**Which value of the share of Te replaced by S brings Hg4Te3Se (Pmm2) to the wanted density**

I wanted to find the share of Te replaced by S at which Hg4Te3Se (Pmm2) has a density of 7.849 g/cm³ (tolerance 0.010 g/cm³), so I ran LAMMPS with Stillinger-Weber at several settings. The settings available to me are 0, 33.3, 66.7 and 100 %, and nothing in between.

At 33.3 %, the first result was 8.108 g/cm³. The value was above the target. Since a single run doesn't show the direction, I made a second one at 66.7 %, which gave 8.013 g/cm³.

The direction was right but the step too small, so the next run was at 100 %, which gave 7.853 g/cm³. That falls within the tolerance, so I did not need further runs. It took three runs in all.

Here is the full list of runs, in the order I ran them.

| share replaced (%) | density (g/cm³) |
|---|---|
| 33.3 | 8.108 |
| 66.7 | 8.013 |
| 100 | 7.853 |